Worked exercise: using PBE in VASP, determine the strain along [0001] under uniaxial stress for which the volume per atom of In3As2P (P3m1) equals 28.537 Å³ to within 0.030 Å³. It should be borne in mind that the computations are limited to -2, -1, 0, +1 and +2 %.

We begin at +1 % and obtain 28.716 Å³.
It is known that stretching a crystal usually gives it more volume. With the present result too high, that points us towards -1 %, and the calculation there gives 28.401 Å³.
A linear estimate from the last two runs puts the target at roughly -0.1 %. The nearest setting we can use is 0 %, and there the result is 28.555 Å³.
This is within the tolerance, so the search stops here.